The question addressed here is the pressure needed for the density of ZnS (zinc blende) to reach 4.512 g/cm³ within 0.030 g/cm³. It is answered by PBEsol calculations run in Quantum ESPRESSO 7.5. Calculations are available only at 0, 3, 6, 9 and 12 GPa.

At 3 GPa, the starting point, the value is 4.372 g/cm³.

It is known that pressure raises the density. Given a result that is too low, the search continued with 9 GPa, which gave 4.629 g/cm³.

From a linear estimate through the last two points, the target lies at about 6.3 GPa. The next run therefore uses 6 GPa and gives 4.506 g/cm³.

This meets the target 4.512 g/cm³ within the tolerance, and no further run is needed.